Screening crystals that contain mercury by maximum zone-centre phonon frequency without LO shift

We have 11 crystals that contain mercury and want the one whose maximum zone-centre phonon frequency without LO shift is 302.0 cm⁻¹, give or take 10.0 cm⁻¹. Using PBEsol in Quantum ESPRESSO, we compute the maximum zone-centre phonon frequency without LO shift candidate by candidate. From earlier calculations we already know the volume per atom of each candidate:

\begin{tabular}{lrr}
\hline
candidate & structure & volume per atom (Å³) \\
\hline
CaHg5 & P6/mmm & 25.212 \\
Cu2HgSiS4 & I-42m & 18.754 \\
KHgTe & C2/m & 34.582 \\
Hg3SeS2 & Imm2 & 26.560 \\
Hg2S & Pn-3m & 35.237 \\
MgHgO2 & Pmmn & 12.316 \\
HfCu2HgS4 & I-42m & 20.639 \\
Cd4HgTe3Se2 & R3m & 31.955 \\
ZnHg3Te4 & Amm2 & 33.001 \\
CdHgAsBr & R3m & 30.834 \\
ZnHg3S4 & Amm2 & 23.769 \\
\hline
\end{tabular}

The choice is guided by earlier results for crystals that contain mercury, in which those with a larger volume per atom mostly have a lower maximum zone-centre phonon frequency without LO shift.

1. Starting with Cu2HgSiS4, we get 501.4 cm⁻¹.
2. Too high, so we move to a larger volume per atom and try Hg3SeS2 (26.560 Å³), which gives 272.2 cm⁻¹.
3. Drawing a straight line through the two latest results, we expect the target near a volume per atom of 25.545 Å³. We take CaHg5 (25.212 Å³) and get 157.3 cm⁻¹.
4. For CaHg5, the value went the wrong way despite the rule of thumb. Clearly the volume per atom does not decide everything, and the search continues. Since the result is below the target, we pick HfCu2HgS4, with a smaller volume per atom of 20.639 Å³. Result: 368.4 cm⁻¹.
5. Going by a straight line through the last two points, a volume per atom of about 22.077 Å³ should hit the target. The nearest candidate left is ZnHg3S4 (23.769 Å³), giving 301.5 cm⁻¹.

That is within the tolerance, so the search is over.